We look for the strain along [0001] under uniaxial stress that gives Ge3Sn (P6_3mc) a volume per atom of 24.86 Å³, to within 0.05 Å³, using LDA in VASP 6.6.1. The only settings we can calculate are -3, -1.5, 0, +1.5 and +3 %.

Starting point 0 %. Result: 25.36 Å³. The current value is too high. Because stretching a crystal usually gives it more volume, the search continues with -1.5 % and gets 25.12 Å³. The linear estimate from the last two runs points to -3.1 %. We run at -3 %, the closest setting we have, and get 24.89 Å³. This is within the tolerance, so the search stops here.